Finding the biaxial strain in the (001) plane that gives MoSiC (I4mm) a chosen volume per atom

For MoSiC (I4mm), I searched for the biaxial strain in the (001) plane that gives a volume per atom of 12.77 Å³ within 0.03 Å³, using calculations with r2SCAN in the unnamed code. My calculations are limited to the settings 0, +1, +2 and +3 %.

I started at +2 % and got 13.01 Å³. Because stretching a crystal usually gives it more volume, and my value was too high, I tried 0 % next and obtained 12.52 Å³. A linear estimate from the last two runs put the target at about +1.0 %. I could not use that value exactly, so I ran +1 % instead and obtained 12.76 Å³. Because this result is within the tolerance of the target, I did not need any further runs.